We seek the biaxial strain in the (001) plane at which ZrHf3O8 (I-42m) has an in-plane stress of -12.309 GPa. A deviation of 1.000 GPa is accepted. The in-plane stress is calculated with PBEsol, using the unnamed plane-wave code. The choice of setting is limited. A run can be made at -2, -1, +1 and +2 % only.

The search starts at +1 %, which gives 5.691 GPa. So far the result is too high. It is known that more stretching needs more tensile stress. The search therefore moves to -1 %. The value there is -6.054 GPa. A straight line through the last two runs reaches the target at about -2.1 %. The nearest available setting is -2 %. It gives -12.461 GPa. The result is close enough to -12.309 GPa. The search is complete after three runs.

The runs described so far are gathered in the table below, in their original order.

| strain (%) | in-plane stress (GPa) |
|---|---|
| 1 | 5.691 |
| -1 | -6.054 |
| -2 | -12.461 |